The question is at which thickness of a film with (0001) faces the ionisation energy of GeO2 (P3_221) comes to 8.349 eV, within 0.001 eV. It was answered by calculations with PBEsol using the unnamed code. Runs are restricted to the settings 7.6, 11.4, 15.2 and 19 Å.

The first run, at 11.4 Å, gave 8.316 eV. As the value was too low and the direction of change was not yet known, a second run was made at 7.6 Å. It gave 8.237 eV. Reversing the direction, a run was made at 19 Å, which yielded 8.349 eV. This result is within the tolerance, so the search was concluded.

All runs are summarized below in chronological order.

| thickness (Å) | ionisation energy (eV) |
|---|---|
| 11.4 | 8.316 |
| 7.6 | 8.237 |
| 19 | 8.349 |